## Pressure needed for a given volume per atom in BaLaSn2O6 (R32)

Search over pressure for BaLaSn2O6 (R32). Target volume per atom: 13.984 Å³ ± 0.060 Å³. Method PBE, program VASP. Runs are possible only at 0, 3, 6 and 12 GPa.

The first calculation, at 0 GPa, returns 15.144 Å³. As pressure lowers the volume per atom, a value that is too high calls for a step toward 3 GPa. That run gives 14.802 Å³. The last two runs put the target at about 10.2 GPa on a straight line. The closest setting, 12 GPa, gives 13.979 Å³. This is within tolerance of the target, so the search ends.